**Searching crystals of space group P-4m2 for a target density**

We look for a density of 2.79 g/cm³, within 0.09 g/cm³, among 9 crystals of space group P-4m2. Each candidate is calculated in turn with PET-OMAD-S in UPET. For every candidate the mean atomic mass is known in advance. It is given in the table below.

| candidate | mean atomic mass (u) |
|---|---|
| ScInHgC2 | 77 |
| La2ZnAgSb4 | 117 |
| SnPb2C | 136 |
| RbHfCuN2 | 71 |
| Li3MgCd4 | 62 |
| Si3C | 24 |
| AlIn3Sb4 | 107 |
| Zn6Te5Se | 92 |
| InBAs2 | 69 |

To choose among the candidates, we use what earlier results show for crystals of space group P-4m2: a higher mean atomic mass mostly comes with a higher density.

1. First calculated: Li3MgCd4, giving 5.58 g/cm³.
2. Too high, so a lower mean atomic mass is wanted next. Si3C, with 24 u, gives 2.74 g/cm³.

The result is within the tolerance. This is the crystal we were searching for.